Among 12 crystals of 5 elements, we look for one that reaches a formation energy of -1.8560 eV/atom, within 0.1000 eV/atom, calculating each candidate with PBEsol in GPAW 26.7.0.

The table below lists the mean atomic mass of each candidate, which is already known:

```
candidate              mean atomic mass (u)
Rb2CaSnBrCl5 (Amm2)                   58.69
CsKAgBiI6 (F-43m)                    125.03
Cs2SnPbBr3Cl3 (Pmmm)                  93.78
ZrTa2NbSi3Ge (Pm)                     87.86
BaMgZrHfO6 (I-4)                      52.73
KBa2Na3Sn2O8 (P1)                     46.76
LaScTiBiO6 (Pm)                       53.67
HfSi2Ge2Sn3O16 (Pmm2)                 41.33
BaSrLaRuO6 (R3)                       56.09
TaNb2Co3SiGe2 (Amm2)                  79.66
LiZnPTeSe3 (P1)                       66.83
BaSrZrPbO6 (F-43m)                    61.94
```

Among crystals of 5 elements, a higher mean atomic mass mostly goes with a higher formation energy, as earlier results show. The search uses this to choose its candidates. The search starts with HfSi2Ge2Sn3O16, whose formation energy comes out as -2.1207 eV/atom. The result lies below the target. We therefore turn to KBa2Na3Sn2O8, whose mean atomic mass of 46.76 u is higher, and obtain -1.8445 eV/atom. The crystal thus fulfils the condition, and the search ends after two runs.